At which pressure does the density of AlSbO3 (P4mm) come to 5.90 g/cm³, within 0.01 g/cm³? We answer this with LDA calculations in CP2K. The available settings are limited to 0, 0.5, 1 and 2 GPa.

The first result, at 0 GPa, is 5.88 g/cm³.

So far the result is too low, and pressure raises the density. The search therefore moves to 1 GPa, giving 5.93 g/cm³.

A straight line through the last two results meets the target at about 0.40 GPa, so we run at the nearest available setting, 0.5 GPa, and get 5.90 g/cm³.

The run at 0.5 GPa gives 5.90 g/cm³, which meets the target. The search ends after three runs.